The question considered here is at which pressure the lattice parameter c of GaGe2BiS5 (P3m1) reaches 14.7956 Å, to within 0.0400 Å. It is answered by calculations with rev-vdW-DF2 in VASP 6.6.1. Calculations can be performed only at the following settings: 0, 1.5, 3 and 6 GPa.

At 0 GPa, the starting point, the result is 15.2702 Å. At this stage the result is too high. It is known that pressure usually shortens the lattice parameters, and the search therefore moves to 1.5 GPa, where the value is 14.9894 Å.

A straight line through the last two runs reaches the target at about 2.5 GPa. The nearest available setting is 3 GPa, which gives 14.7927 Å. It agrees with the target of 14.7956 Å within the tolerance, which concludes the search.